### Which pressure gives Zr2HfTiO8 (P-4m2) the wanted minimum direct gap

To find the pressure at which the minimum direct gap of Zr2HfTiO8 (P-4m2) is 2.45 eV, within 0.01 eV, I ran a series of calculations with PBE in Quantum ESPRESSO. For the structures, I took the ones previously relaxed with PBEsol. Runs are possible only at 0, 4, 8 and 16 GPa, so that is the set of settings to choose from.

The first run, at 0 GPa, gave 2.36 eV. With the first run at the very end of the range and its value too low, there was just one direction left to go. 4 GPa came next and gave 2.39 eV. That step went the right way but not far enough, so I went further on to 8 GPa, which gave 2.41 eV. A straight line through the last two runs reaches the target at about 16.0 GPa, and the nearest setting available is 16 GPa, which gave 2.45 eV. Since this lies within the tolerance, the search was complete after four runs.